The question is which of 16 crystals that contain phosphorus reaches a bulk modulus of 115 GPa within 6 GPa. Calculations with PET-OMat-S in UPET address one candidate at a time.

Previously calculated volumes per atom of the candidates are as follows.

```
candidate   structure  volume per atom (Å³)
Al3PN2         Cmc2_1                  13.2
CrCo2ReP2      Pmn2_1                  11.5
KPbP             Imma                  28.9
Ga3As2P          Imm2                  22.8
Ga6As3P2N        P31m                  20.4
Cd4P6ICl           C2                  24.1
Ni2PI           P-6m2                  16.8
Al4GaP5           I-4                  20.9
Al7InP4N4          Cm                  15.6
Al5As3P2           Cm                  22.4
Al3Ga2InP6         Cm                  21.7
Cr2Cu2AsP        P4mm                  13.1
Ni3Sn2PCl         R3m                  16.8
GaFe2P           P2_1                  11.8
Nb2BP        P6_3/mmc                  14.3
Al2AsP           R-3m                  17.5
```

For crystals that contain phosphorus, earlier results indicate that bulk moduli mostly fall as volumes per atom rise. Candidates are chosen accordingly.

Candidate 1, Ga6As3P2N: bulk modulus 74 GPa. Below target. Ni2PI, whose volume per atom is smaller at 16.8 Å³, gives 89 GPa. That is too low. Next comes a crystal with a smaller volume per atom: Al7InP4N4, at 15.6 Å³. It gives 114 GPa. This crystal is the one sought. Search complete.